### How the pressure is chosen to give Zn3CuGe2O6 (P4mm) a wanted lattice parameter c

For Zn3CuGe2O6 (P4mm), a lattice parameter c of 10.9162 Å is wanted, with a tolerance of 0.0300 Å. The pressure is changed from run to run, and the lattice parameter c is calculated each time with rev-vdW-DF2 in VASP. Runs are restricted to a fixed set of settings, namely 0, 1.5, 3 and 6 GPa.

At 0 GPa, the first run gives 11.1096 Å. A value that is too high has been obtained. As pressure usually shortens the lattice parameters, the next run is made at 1.5 GPa. This run yields 10.9136 Å. The required accuracy has been reached, and the search is finished with two runs.